Question: at which strain along [110] under uniaxial stress does the volume per atom of LaIr2 (cubic Laves) reach 18.66 Å³, within 0.01 Å³? Calculations with PBEsol in VASP answer it. Settings are limited to -1.2, 0, +1.2 and +2.4 %.

First run at 0 %: 18.58 Å³.

Because stretching a crystal usually gives it more volume, a value that is too low points to +2.4 % as the next setting. It gives 18.75 Å³.

Drawing a straight line through the last two results puts the target near +1.1 %. The closest available setting is +1.2 %, which gives 18.66 Å³.

The result is within tolerance, which ends the search after three runs.

The table lists every run from this page in the order it was made.

```
strain (%)	volume per atom (Å³)
0	18.58
2.4	18.75
1.2	18.66
```